### Screening crystals that contain boron for a chosen minimum optical phonon frequency

Out of 11 crystals that contain boron, which one has a minimum optical phonon frequency of 42 cm⁻¹ within 10 cm⁻¹? Candidates are calculated one at a time with PBEsol in GPAW to answer this. The candidates and their mean nearest-neighbour distances, as obtained in earlier calculations, are as follows:

| candidate | structure | mean nearest-neighbour distance (Å) |
|---|---|---|
| YB2 | P6/mmm | 2.15 |
| AlBAsN | R3m | 1.79 |
| RhB | NiAs type | 2.12 |
| GaCu2BSe4 | I-4 | 2.20 |
| AlGa2BAs4 | P3m1 | 2.32 |
| MnB2 | P6/mmm | 1.89 |
| BSbO4 | I-4 | 1.54 |
| BaSiBH | P3m1 | 1.79 |
| NbMoB4 | P6/mmm | 1.98 |
| GaBSb2 | P3m1 | 2.37 |
| OsB2 | P6_3/mmc | 1.97 |

For crystals that contain boron, earlier results show that the minimum optical phonon frequency is mostly lower where the mean nearest-neighbour distance is larger, so the search follows that trend.

Starting with GaCu2BSe4, the calculation gives 64 cm⁻¹.

The result is too high, so a crystal whose mean nearest-neighbour distance is larger comes next. That is AlGa2BAs4 (2.32 Å), which gives 48 cm⁻¹.

Since this meets the target value 42 cm⁻¹, the search is finished.